The question is which of 8 films with (11-20) faces has an electron affinity of 1.28 eV, within 0.07 eV. I calculated the electron affinity for one candidate at a time, with HSE06 in the unnamed plane-wave code. Before these calculations, the structures were relaxed with r2SCAN. I looked up the band gap for each candidate in earlier calculations. The table below lists them.

\begin{tabular}{lrrr}
\hline
candidate & crystal structure & film & band gap (eV) \\
\hline
Al3GaP2N2(11-20) & P3m1 & 3.5 Å & 3.58 \\
LaYO3(11-20) & P-3m1 & 3.8 Å & 3.85 \\
Ga2InB2Sb5(11-20) & R3m & 8.2 Å & 0.74 \\
GaAlN2(11-20) & R3m & 6.3 Å & 3.23 \\
Ga2In3As3P2(11-20) & R3m & 4.1 Å & 2.34 \\
LiNbO2(11-20) & P6\_3/mmc & 7.2 Å & 1.01 \\
HgGeS(11-20) & P3m1 & 8.9 Å & 1.06 \\
ScGaCu2O4(11-20) & P-3m1 & 6.2 Å & 2.43 \\
\hline
\end{tabular}

The choice was guided by earlier results for films with (11-20) faces. In those, a larger band gap mostly came with a smaller electron affinity.

ScGaCu2O4(11-20) came first. Its electron affinity is 2.70 eV. The value is too high. Next came LaYO3(11-20), with a larger band gap of 3.85 eV. That gives 1.24 eV. So this is the crystal that meets 1.28 eV.